# Reaching a target density in ZrHfTi2O8 (C222) by adjusting the biaxial strain in the (100) plane

We seek the biaxial strain in the (100) plane at which ZrHfTi2O8 (C222) has a density of 5.416 g/cm³, to within 0.009 g/cm³. The answer comes from r2SCAN calculations run in VASP. Calculations are available only at -2, -1, 0, +1 and +2 %.

Starting at 0 %, the calculation returns 5.343 g/cm³. The value so far is too low. It is known that stretching a crystal usually lowers its density. The next run therefore uses -2 %, which gives 5.436 g/cm³.

Since the target falls between the values at -2 % and 0 %, the next setting is -1 %. The result is 5.389 g/cm³. The neighbouring settings -2 % and -1 % bracket the target of 5.416 g/cm³. Neither result lies within the tolerance. The closer of the two is -2 %, with 5.436 g/cm³. A straight line between the two results reaches the target at about -1.6 %.